Calculations with VASP 6.6.1 at the PBEsol level were used to find the biaxial strain in the (001) plane for which the strain normal to the plane of SiGeO4 (Cmmm) lies within 0.100 % of 0.854 %. Only a fixed set of settings could be run, namely -2, -1, +1 and +2 %.

A first run at -2 % resulted in 1.232 %. It is known that a crystal that is stretched in a plane usually gets thinner across it. Because the current value was too high, this pointed to +1 % as the next setting, and the run there gave -0.560 %.

A linear estimate from the last two results puts the target near -1.4 %. I used the closest available setting, -1 %, which gave 0.587 %. This search found no suitable setting. For the neighbouring settings -2 % and -1 %, the results lie on either side of 0.854 %, each outside the tolerance. I take -1 %, at 0.587 %, as the closest, and linear interpolation suggests about -1.4 %.